Calculations with MACE-MPA-0+D3(BJ) in MACE 0.3.16 were used to find the biaxial strain in the (11-20) plane at which the volume per atom of InB2P3 (R3) is 15.29 Å³, within 0.02 Å³. There are no runs outside -1, 0, +1 and +2 %, so intermediate settings cannot be checked.

I began at 0 % and got 15.44 Å³.

The value so far is too high. Since stretching a crystal usually gives it more volume, the next setting to try is -1 %, which gives 15.30 Å³.

This meets the target within the tolerance. Total: two runs.